The task is to find which of 9 crystals that contain platinum has a maximum zone-centre phonon frequency without LO shift of 257.1 cm⁻¹, within 10.0 cm⁻¹. The maximum zone-centre phonon frequency without LO shift is computed with r2SCAN in the unnamed plane-wave code, one candidate at a time. The mean nearest-neighbour distances of the candidates, known from earlier calculations, are as follows:

| candidate | structure | mean nearest-neighbour distance (Å) |
|---|---|---|
| Cu2AgPt | I-4m2 | 2.673 |
| HfPtRuSi2 | I-4m2 | 2.464 |
| Ti2AlPt | P4/mmm | 2.747 |
| Al5Co4Pt | P4/mmm | 2.472 |
| Pt2W | I4/mmm | 2.736 |
| CuAgPt | half-Heusler | 2.526 |
| PtS | P4_2/mmc | 2.321 |
| BaPtSb | P-6m2 | 2.963 |
| PtRu2 | Immm | 2.641 |

We rely on a trend seen earlier for crystals that contain platinum: where the mean nearest-neighbour distance is larger, the maximum zone-centre phonon frequency without LO shift is mostly lower. This helps decide which candidate comes next. Starting with HfPtRuSi2, we obtain 571.2 cm⁻¹. Too high. We move to a crystal with a larger mean nearest-neighbour distance, namely BaPtSb (2.963 Å), which gives 172.7 cm⁻¹. The result falls short, so we pick Ti2AlPt, with a smaller mean nearest-neighbour distance of 2.747 Å. Its result is 321.2 cm⁻¹. Result of the search: no match. The values computed so far, read against the search rule, place the required mean nearest-neighbour distance between 2.747 Å and 2.963 Å. None of the candidates we have not yet tried lies in that range. The value for Ti2AlPt, 321.2 cm⁻¹, was the closest.